### Screening crystals of four elements for a target minimum direct gap

Among 11 crystals of four elements, the aim is to find a crystal with a minimum direct gap of 6.0 eV, within 0.1 eV. Each candidate is calculated in turn, using HSE06@PBE in GPAW 26.7.0. Before these calculations, the crystal structures had been relaxed with a different method, r2SCAN.

For all candidates the mean atomic mass is known in advance, as the following table shows.

| candidate | mean atomic mass (u) |
|---|---|
| CdPbSeS (R3m) | 107.7 |
| Zr2HfPb3O9 (P3m1) | 75.1 |
| Na2YAgBr6 (Fm-3m) | 72.2 |
| Hg6TeSe3S2 (P2) | 136.0 |
| Zn2Cd2Se3S (Pm) | 78.1 |
| LaYAl2O6 (Imm2) | 37.8 |
| Ba2LuTaO6 (P4/mmm) | 72.7 |
| ZnInSiN3 (Cc) | 41.7 |
| CdGe2SnO7 (C2) | 44.4 |
| SnPb2Te2Se (P-3m1) | 144.5 |
| KLiSn4I10 (I422) | 111.9 |

Since, among crystals of four elements, the minimum direct gap has mostly been smaller where the mean atomic mass is higher, the workflow takes this into account when choosing the next candidate.

Starting the search, Hg6TeSe3S2 is calculated first and gives 1.2 eV. With the last result too low, LaYAl2O6 is chosen next for its lower mean atomic mass of 37.8 u. Its calculation gives 6.0 eV. Since the result lies within the tolerance around the target of 6.0 eV, this crystal is the one sought, and the search is complete.